# Density of AlGa2P3 (P3m1) as a function of biaxial strain in the (11-20) plane

MACE-MPA-0 calculations in MACE locate the biaxial strain in the (11-20) plane that gives AlGa2P3 (P3m1) a density of 3.464 g/cm³, within 0.004 g/cm³. The available runs cover -1, -0.5, 0, +0.5 and +1 % and no settings in between.

A first calculation at 0 % returns 3.442 g/cm³. The current result is too low, and stretching a crystal usually lowers its density. The search therefore tries -0.5 % next and obtains 3.465 g/cm³. This is close enough to 3.464 g/cm³ to meet the tolerance, so no further runs follow.